Matching a wanted defect formation energy within a set of bismuth vacancies

To find a crystal with a defect formation energy of 7.173 eV, within 0.200 eV, among 9 bismuth vacancies, we calculate the defect formation energy of the candidates one by one, with SevenNet-0+D3(BJ) in SevenNet.

Before choosing, we list the outward shift of the neighbours of each candidate, which earlier calculations have already provided.

```
candidate,crystal structure,defect,mean outward shift of neighbours (Å)
Bi2SO2,I4/mmm,"Bi vacancy, cell of 24 atoms",0.13
BiTe,P-3m1,"Bi vacancy (site 3 of 3), cell of 35 atoms",0.14
Li3Bi,P6_3/mmc,"Bi vacancy, cell of 23 atoms",0.06
Bi2Te3,R-3m,"Bi vacancy, cell of 34 atoms",-0.04
Bi3SbTe5S,Cm,"Bi vacancy (site 3 of 3), cell of 29 atoms",0.04
BiSbTe3,–,"Bi vacancy, sheet, cell of 19 atoms",0.11
BiSe,P-3m1,"Bi vacancy (site 3 of 3), cell of 35 atoms",0.11
AlBiO3,R3c,"Bi vacancy, cell of 39 atoms",0.12
SrBi2O6,P-31m,"Bi vacancy, cell of 26 atoms",0.16
```

Among bismuth vacancies, a larger outward shift of the neighbours has mostly gone with a higher defect formation energy in earlier results. We use this to decide which candidate to try.

The first candidate is the Bi vacancy in BiSe, and its defect formation energy comes out as 1.175 eV. The result falls short of the target. Next comes the Bi vacancy in SrBi2O6, with a larger outward shift of the neighbours of 0.16 Å, and it gives 7.300 eV. The search is complete after two runs, since this crystal meets the requirement.